# Screening crystals of three elements for a target transverse speed of sound

Calculations with PBEsol in VASP were run on one candidate at a time to find which of 14 crystals of three elements had a transverse speed of sound of 5.56 km/s, within 0.20 km/s.

Values of mean nearest-neighbour distance for each candidate, taken from earlier calculations, were as follows.

```
candidate         structure  mean nearest-neighbour distance (Å)
Sc3C2Cl               P-3m1                               2.3321
La2ZnSi                Amm2                               2.8248
Mg3TiB8              P6/mmm                               1.9889
CaTiO3     cubic perovskite                               2.0814
TiInCu2             Heusler                               2.6697
CdPbO3                  R-3                               2.1745
LiTaSe2            P6_3/mmc                               2.6083
CsZnCl3    cubic perovskite                               2.6842
Cd4TeS3                Pmm2                               2.5636
BaSrH4               P4/mmm                               2.5812
HfWSi                  P3m1                               2.5482
KNiF3      cubic perovskite                               2.1657
Al3As2P               I-4m2                               2.4200
Al8Ru3Os               Immm                               2.5845
```

In earlier results for crystals of three elements, a lower transverse speed of sound was mostly found where the mean nearest-neighbour distance was larger. This trend guided the search.

Starting with La2ZnSi, the result was 1.54 km/s. Since the last result fell short of the target, KNiF3 was tried next, as its mean nearest-neighbour distance of 2.1657 Å was smaller. It gave 3.23 km/s. Being too low, the value called for a crystal with a smaller mean nearest-neighbour distance. Mg3TiB8, at 1.9889 Å, was chosen and gave 6.94 km/s. A straight line through the last two results gave about 2.0547 Å for the mean nearest-neighbour distance at the target. The candidate left closest to this was CaTiO3, at 2.0814 Å, and it gave 5.28 km/s. The search ended without a match. Based on the results so far and the rule that guided the search, the wanted crystal was expected to have a mean nearest-neighbour distance between 1.9889 Å and 2.0814 Å, but none of the untried candidates fell in that range. The closest result was that of CaTiO3, at 5.28 km/s.